Which of the platinum-doped crystals has the wanted substitution energy

The question: which of 12 platinum-doped crystals has a substitution energy of 3.75 eV, within 0.20 eV? The substitution energy is calculated with r2SCAN in the unnamed plane-wave code, for one candidate at a time. Each candidate's distance to the site's neighbours is already known from earlier work. Here they are.

```
candidate	crystal structure	defect	mean distance to neighbours (Å)
NiSi	Pmmn	Pt-doped, cell of 32 atoms	2.56
GeO2	P4_2/mnm	Pt-doped, cell of 24 atoms	1.98
ZnSnP2	I-42d	Pt-doped, cell of 40 atoms	2.32
MnFe2O4	spinel	Pt-doped, cell of 28 atoms	2.03
NbNiSi	half-Heusler	Pt-doped, cell of 24 atoms	2.60
GaNiPdAs	Pmn2_1	Pt-doped, cell of 32 atoms	2.68
LiNbO3	R3c	Pt-doped, cell of 70 atoms	2.33
Ta2Si	I4/mcm	Pt-doped, cell of 24 atoms	2.65
AlRh	CsCl type	Pt-doped, cell of 32 atoms	2.62
TiSi	Pnma	Pt-doped, cell of 32 atoms	2.61
Pd	fcc	Pt-doped, cell of 27 atoms	2.76
Al6CoRh2Ru3	Cmmm	Pt-doped, cell of 48 atoms	2.63
```

We use a rule from earlier results for platinum-doped crystals. A larger distance to the site's neighbours usually comes with a lower substitution energy. This guides the choice.

Pt-doped Ta2Si comes first. Its substitution energy is 0.39 eV. A smaller distance to the site's neighbours should bring the value up. So we try Pt-doped ZnSnP2, at 2.32 Å. The result is 1.19 eV. This is below the target. Next comes Pt-doped MnFe2O4, whose distance to the site's neighbours is smaller: 2.03 Å. It gives 2.53 eV. That is too low. So we pick a crystal with a smaller distance to the site's neighbours: Pt-doped GeO2, whose distance to the site's neighbours is 1.98 Å. It gives 3.73 eV. That matches 3.75 eV. The search ends after four runs.